### The formation energy of Sn4TeSe2S5 (Cm) as a function of share of Sn replaced by Hf

This search seeks the share of Sn replaced by Hf for which Sn4TeSe2S5 (Cm) has a formation energy of -0.2739 eV/atom, with a tolerance of 0.0600 eV/atom. Each run is a PBE calculation performed in VASP. Within this study, a crystal can be evaluated at 0, 25, 50, 75 and 100 % only.

At 75 %, the initial calculation yields -1.0933 eV/atom. This is below the target, and a single run does not show in which direction to move. A second run is therefore made at 25 %, giving -0.5447 eV/atom. According to a linear estimate based on the last two runs, the target should be met at about 0 %. At 0 %, the nearest setting that can be used, the result is -0.2975 eV/atom. The target of -0.2739 eV/atom is thereby met within the tolerance, and the search stops here.